**Setting the volume per atom of CsI (rock salt) by biaxial strain in the (111) plane**

Task: find the biaxial strain in the (111) plane at which the volume per atom of CsI (rock salt) reaches 56.6 Å³, within 0.1 Å³. Calculations use PBEsol in VASP. We can run at 0, +1, +2 and +3 % and at no other setting.

First run, at 0 %: 55.9 Å³. The last result was too low. The next step follows because stretching a crystal usually gives it more volume. It is +1 %, which gives 56.2 Å³. The last two points, joined by a straight line, hit the target near +2.3 %. Next run: +2 %. Result: 56.5 Å³. This falls within the tolerance, and the search is done.